Among 11 crystals that contain nitrogen, which one has a band gap of 1.8 eV to within 0.1 eV? I find out by calculating candidates one by one with revPBE, in GPAW. The structures used here had been relaxed beforehand with PBE, not with the method of the calculations themselves. The mean atomic mass of each candidate is already known and is listed below.

| candidate | mean atomic mass (u) |
|---|---|
| Ga4BiN3 (P-4m2) | 66.24 |
| TaNb3N4 (P-6m2) | 64.46 |
| NbVN2 (P3m1) | 42.97 |
| AlGaInN3 (P3m1) | 42.26 |
| Ge3N4 (P6_3/m) | 39.13 |
| Ga3InAsN3 (P3m1) | 55.12 |
| Si3N4 (P31c) | 20.04 |
| Nb3VN4 (Pm-3m) | 48.21 |
| SiGeN2O (Cc) | 28.95 |
| Mg2SiSnN4 (I-4) | 31.43 |
| AlInN2O8 (C2) | 24.82 |

The choice is guided by a trend seen earlier for crystals that contain nitrogen. Where the mean atomic mass is higher, the band gap is mostly smaller.

I start with Nb3VN4 and obtain 0.0 eV. Too low. I therefore pick Mg2SiSnN4, whose mean atomic mass is lower at 31.43 u, and obtain 2.1 eV. The value exceeds the target. Next comes Ge3N4, with a higher mean atomic mass of 39.13 u, and it gives 1.8 eV. This crystal meets the target of 1.8 eV, so the search ends here.